Among 13 films with (11-20) faces, a crystal with an ionisation energy of 5.7 eV, within 0.1 eV, was sought. Candidates were calculated one after another using LDA in VASP 6.6.1. All structures used here had been relaxed beforehand with PBE.

The following values of band gap, one per candidate, came from earlier calculations.

```
candidate         crystal structure              film  band gap (eV)
GeTe(11-20)                     R3m            16.9 Å           0.63
NaAgBrCl(11-20)                 R3m             8.3 Å           2.25
AlN(11-20)                 wurtzite             7.8 Å           2.68
CaAl2GaAs(11-20)               P3m1             4.2 Å           0.64
AlIn2As3(11-20)                P3m1             6.4 Å           0.48
AlBN2(11-20)                   P3m1             8.6 Å           2.68
MgCdTe2(11-20)                  R3m             9.3 Å           1.73
BeCdTeSe(11-20)                P3m1            12.5 Å           1.39
BeSe(11-20)                wurtzite            11.0 Å           3.00
Si(11-20)                       R-3  16.5 Å, H-capped           0.25
Bi(11-20)                      R-3m             6.9 Å           0.15
KCaCO3F(11-20)                P-6m2             5.2 Å           3.90
LiTaO3(11-20)                   R3c            10.4 Å           3.33
```

The choice was guided by earlier results for films with (11-20) faces: in most of them, a larger band gap came with a higher ionisation energy.

The first calculation, for Si(11-20), gave 4.5 eV. Being too low, the value called for a crystal with a larger band gap. NaAgBrCl(11-20), at 2.25 eV, was chosen and gave 6.0 eV. A straight line through the last two results gave about 1.85 eV for the band gap at the target. The candidate left closest to this was MgCdTe2(11-20), at 1.73 eV, and it gave 5.8 eV. With a result within the tolerance around the target of 5.7 eV, this crystal was taken as the match after three runs.